This problem asks for the strain along [010] under uniaxial stress that brings the density of SiGe6Pb (Amm2) to 5.477 g/cm³, within 0.005 g/cm³. Each run is a PET-OMat-S calculation in UPET. A run may be performed at each of the settings -1.6, -0.8, 0, +0.8 and +1.6 %, but at no other setting.

The search begins at 0 %, where the result is 5.429 g/cm³. With the value too low, the choice of the next setting follows from physics: stretching a crystal usually lowers its density. The run at -0.8 % gives 5.452 g/cm³. A linear estimate from the last two results places the target at about -1.67 %. The closest setting available, -1.6 %, gives 5.476 g/cm³. This is within the tolerance, and the search ends here.

The table below summarises every run described so far, arranged in the order of execution.

```
strain (%),density (g/cm³)
0,5.429
-0.8,5.452
-1.6,5.476
```